The task is to find the pressure at which Cu (fcc) has a lattice parameter a of 3.617 Å, within 0.002 Å. The calculations are carried out with PBE in ABINIT. The runs are restricted to 0, 1.5, 3 and 6 GPa, and no other settings can be used.

Starting at 0 GPa, we obtain 3.630 Å.
The value so far is too high. Since pressure usually shortens the lattice parameters, the next setting should be 1.5 GPa, which gives 3.618 Å.
This result is close enough to the target, so no further runs are needed.